The question here is at which biaxial strain in its plane the maximum zone-centre phonon frequency without LO shift of Sb2TeSe2 (single layer) reaches 179 cm⁻¹, to within 1 cm⁻¹. We answer it with rev-vdW-DF2 calculations in CP2K. The runs are restricted to 0, +1.5, +3 and +4.5 %. No other settings can be used.

Starting at 0 %, the result is 191 cm⁻¹. With the first run at the end of the available range and its result too high, the search can only move one way. Next is +1.5 %, which gives 185 cm⁻¹.

The linear estimate based on the last two results is about +3.0 %, so the next run is at +3 %, the nearest available setting. It gives 179 cm⁻¹. The result lies within the tolerance, which ends the search after three runs.